Screening crystals of space group R3m by minimum optical phonon frequency

Target: a minimum optical phonon frequency of 42.6 cm⁻¹, within 5.0 cm⁻¹. The candidates are 16 crystals of space group R3m. Their minimum optical phonon frequency is calculated one by one with r2SCAN in the unnamed plane-wave code.

Each candidate already has a calculated volume per atom. The values are as follows.

```
candidate  volume per atom (Å³)
CuGeAsS                    20.0
Ga3B2Sb5                   24.4
Al5SbAs3P                  23.6
GeC                        11.9
ZnSnN2                     13.6
Zn5Cd2Te7                  30.4
Si7Pb                      22.2
Ge11Pb3                    26.6
TiNbMoC2                   12.2
Fe3PO7                     11.8
Ge2SnN4                    11.0
HgO                        17.3
HfVWC2                     12.0
YSc3GaN5                   11.6
LiHO                        7.6
Al2In3P5                   23.6
```

Earlier results cover crystals of space group R3m. In them, a lower minimum optical phonon frequency usually accompanies a larger volume per atom. That trend guides which candidate comes next.

1. The search starts with Ge11Pb3. The result is 23.4 cm⁻¹.
2. Too low. The next pick is Ga3B2Sb5, whose volume per atom is smaller, at 24.4 Å³. The result is 38.3 cm⁻¹.

It matches the target of 42.6 cm⁻¹. The search stops after two runs.